# Determination of the biaxial strain in the (0001) plane at which YAlIn2N4 (P3m1) attains a specified density

The aim is a density of 5.41 g/cm³ (tolerance 0.01 g/cm³) for YAlIn2N4 (P3m1), to be reached by adjusting the biaxial strain in the (0001) plane. All runs are carried out with VASP at the PBE level. No settings other than 0, +0.75, +1.5 and +2.25 % are available for runs.

A first calculation is made at +2.25 %, with the result 5.33 g/cm³.
Because stretching a crystal usually lowers its density, a value that is too low indicates on which side the search should continue. Accordingly, +0.75 % is tried next, and 5.41 g/cm³ is obtained.
The result agrees with the target, 5.41 g/cm³, to within the tolerance. The search is therefore stopped.